## Target density of states near the Fermi level in crystals of three elements: a candidate search

The question is which of 13 crystals of three elements has a density of states near the Fermi level of 0.19 states/eV per atom, within 0.02 states/eV per atom. The density of states near the Fermi level is calculated for one candidate at a time with PW91 in FLEUR. Prior to these calculations, the geometries were relaxed using another method, rev-vdW-DF2. The following table lists the mean atomic mass of the candidates, which is known beforehand.

```json
[
  {"candidate": "Ga2Ge2S5 (P-3m1)", "mean atomic mass (u)": 49.4},
  {"candidate": "ReWSe4 (P-6m2)", "mean atomic mass (u)": 114.3},
  {"candidate": "TaReSe4 (P-6m2)", "mean atomic mass (u)": 113.8},
  {"candidate": "TiSeS (P3m1)", "mean atomic mass (u)": 53.0},
  {"candidate": "TaReTe4 (P-6m2)", "mean atomic mass (u)": 146.3},
  {"candidate": "Hg3SnS4 (P4/mmm)", "mean atomic mass (u)": 106.1},
  {"candidate": "WSnTe4 (P-6m2)", "mean atomic mass (u)": 135.5},
  {"candidate": "NbWTe4 (P-6m2)", "mean atomic mass (u)": 131.2},
  {"candidate": "Zn4Se3S (Pmm2)", "mean atomic mass (u)": 66.3},
  {"candidate": "TaReS4 (P-6m2)", "mean atomic mass (u)": 82.6},
  {"candidate": "TaWTe4 (P-6m2)", "mean atomic mass (u)": 145.9},
  {"candidate": "TiTeSe (P-6m2)", "mean atomic mass (u)": 84.8},
  {"candidate": "ReWTe4 (P-6m2)", "mean atomic mass (u)": 146.7}
]
```

Earlier results for crystals of three elements indicate that those with a higher mean atomic mass mostly have a higher density of states near the Fermi level, and the choice was guided by this.

The search begins with TaReS4. Its density of states near the Fermi level comes out as 0.72 states/eV per atom. As the result is above the target, Ga2Ge2S5 was chosen next for its lower mean atomic mass (49.4 u). This gives 0.09 states/eV per atom. A straight line through the last two results puts the target at a mean atomic mass of about 54.7 u. Of the remaining candidates, TiSeS comes nearest (53.0 u), and it gives 0.23 states/eV per atom. No crystal meeting the criterion was identified in three runs. The required mean atomic mass is estimated to lie between 49.4 u and 53.0 u, judging from the results obtained and the rule followed in the search. None of the candidates not yet computed has a value in that range. The best result was recorded for TiSeS: 0.23 states/eV per atom.